The aim is to find the strain along [010] under uniaxial stress at which MnCoF4 (Cmm2) has a transverse strain of −0.30 %, to within 0.03 %. Calculations were carried out with PBE in VASP. The setting may take the values -1.6, -0.8, +0.8 and +1.6 % and no others.

The value obtained at −1.6 %, the starting point, is 0.33 %.

The result up to this point is too high. Given that a crystal that is stretched in one direction usually shrinks across it, the setting +0.8 % is taken next, and it gives −0.15 %.

Fitting a straight line to the two most recent points suggests about +1.55 %. The closest setting that can be used is +1.6 %, where the result is −0.29 %.

This agrees with the target of −0.30 % within the tolerance, and the search ends after three runs.